Finding the share of Zn replaced by Cd that gives ZnS (zinc blende) a set transverse speed of sound

Task: find the share of Zn replaced by Cd at which the transverse speed of sound of ZnS (zinc blende) reaches 1.990 km/s within 0.040 km/s, using PBEsol calculations in VASP. The calculations can be run at 0, 25, 50, 75 and 100 % and at no other setting.

The first run, at 0 %, gives 2.865 km/s. With the extreme setting the value is too high, which leaves settings on one side only. 50 % comes next and gives 2.310 km/s. A linear estimate puts the target at about 79 %, so 75 % is next and gives 2.099 km/s. Still short of the target, so the next run goes further, to 100 %, and gives 1.894 km/s. The target 1.990 km/s lies between the results for 75 % and 100 %, but neither is within the tolerance. Closest is 100 %, with 1.894 km/s. A straight line between the two reaches the target at about 88 %.